This section determines the shear strain between [0001] and [1-100] that gives ZrRuN2 (R-3m) a mean nearest-neighbour distance of 2.1693 Å, within 0.0020 Å, from r2SCAN calculations in VASP. The available settings are limited to 0, +1.2, +2.4 and +3.6 %.

We start at 0 % and obtain 2.1986 Å. Because the first run already sits at the end of the available range and its result is too high, the search continues on the one remaining side with +2.4 %, which yields 2.1762 Å. A linear estimate from the last two runs places the target near +3.1 %. We run the closest available setting, +3.6 %, and obtain 2.1650 Å. The target of 2.1693 Å falls between the results of the adjacent settings +2.4 % and +3.6 %. Both miss the tolerance, so the search finds no suitable setting. The best of the two is +3.6 %, which gives 2.1650 Å, and a straight line between the results meets the target at about +3.1 %.